Setting the biaxial strain in the (0001) plane to reach a chosen strain normal to the plane in Al3As2P (P3m1)

We want to find the biaxial strain in the (0001) plane at which the strain normal to the plane of Al3As2P (P3m1) reaches -0.59 %, within 0.10 %. We answer this with calculations using PBEsol in VASP. The runs are limited to -2.4, -1.2, +1.2 and +2.4 %.

At -2.4 %, the first run gives 1.36 %. The value so far is too high. We know that a crystal that is stretched in a plane usually gets thinner across it. So the next run used -1.2 %. It gave 0.67 %.

We draw a straight line through the last two results. It meets the target at about +1.0 %. So we run at +1.2 %, the closest available setting, and get -0.64 %. This is within the tolerance of the target, so the search ends.